Tuning the maximum zone-centre phonon frequency without LO shift of BP (zinc blende) by shear strain between [110] and [001]

I searched for the shear strain between [110] and [001] that gave BP (zinc blende) a maximum zone-centre phonon frequency without LO shift of 798.41 cm⁻¹ within 1.00 cm⁻¹, calculating each setting with GFN1-xTB in tblite 0.8.0. Only the settings 0, +1.5, +3 and +4.5 % were available for runs, so I could not check anything in between.

The first run, at 0 %, gave 783.05 cm⁻¹. The result from the first run, made at an end setting, was too low. Because no setting existed past that end, the search could only continue in one direction, and +3 % gave 797.94 cm⁻¹. That was within the tolerance of the target, so the search stopped there.